We look for the biaxial strain in the (001) plane that brings the minimum direct gap of GaInAs2 (P-4m2) to 0.446 eV, with a tolerance of 0.007 eV, using HSE06 calculations in VASP 6.6.1. The geometries come from an earlier relaxation with PBE. Calculations are possible at -1.5, -0.75, 0, +0.75 and +1.5 %, but not at any setting in between.

We start at 0 %, which gives 0.393 eV. The result is below the target. To find which way to go, we make a second run at +0.75 %, which gives 0.361 eV. A linear estimate from the last two runs puts the target at about -1.24 %. The nearest setting we can use is -1.5 %, giving 0.449 eV. This is within the tolerance, so the search stops here.

The runs discussed so far are summarised below, in the order in which they were performed.

| strain (%) | minimum direct gap (eV) |
|---|---|
| 0 | 0.393 |
| 0.75 | 0.361 |
| -1.5 | 0.449 |